The goal is a maximum zone-centre phonon frequency without LO shift of 620.9 cm⁻¹ for Li2PtF6 (P4_2/mnm), within 0.4 cm⁻¹. We vary the biaxial strain in the (001) plane and calculate each setting with PBEsol in VASP 6.6.1. Only 0, +1, +2 and +3 % are available as settings for the runs.

The first run, at 0 %, gives 626.4 cm⁻¹. Our first run sits at an extreme setting, and its value comes out too high. Only settings on one side remain, so we try +2 % next, which gives 620.7 cm⁻¹. With this result inside the tolerance, the search is complete.